Finding the share of Ge replaced by Si at which ZrGe3O8 (P2/m) reaches a given volume per atom

To find the share of Ge replaced by Si that gives ZrGe3O8 (P2/m) a volume per atom of 9.48 Å³ within 0.06 Å³, I ran PBEsol calculations in GPAW. The available settings for runs are 0, 33.3, 66.7 and 100 %, and no others.

I started at 0 %, which gives 10.27 Å³. With the first run at the limit of the range giving a value that was too high, every remaining setting lies on one side of it. Next in line was 66.7 %, which gave 9.47 Å³. The result is within the tolerance. The search is finished after two runs.